The question is which pressure gives CaRh2 (cubic Laves) a density of 8.09 g/cm³, to within 0.02 g/cm³. I answered it with WC calculations in SIESTA 5.4.2. Runs are only available at 0, 2.5, 5, 7.5 and 10 GPa.

First run at 0 GPa, result 7.82 g/cm³.

Pressure raises the density. With the current value too low, that points to 2.5 GPa, and the run there gives 7.96 g/cm³.

A linear estimate from the last two runs points to about 4.8 GPa, so I ran the nearest setting, 5 GPa: 8.08 g/cm³.

This is within the tolerance, and the search is done.